I sought the pressure at which the Fermi velocity of TaNbC2 (P-6m2) reaches 6.19 ×10⁵ m/s within 0.01 ×10⁵ m/s, using PBEsol calculations in VASP. Calculations can be carried out only at the following settings: 0, 5, 10 and 20 GPa.

I started the search at 0 GPa, which gave 6.03 ×10⁵ m/s.

My first run, at an end of the range of settings, fell short of the target. With every remaining setting on one side of it, I continued with 5 GPa and obtained 6.11 ×10⁵ m/s.

The last two runs, joined by a straight line, point to about 10.0 GPa. At 10 GPa, the closest available setting, I obtained 6.19 ×10⁵ m/s.

With this value inside the tolerance, I stopped the search after three runs in total.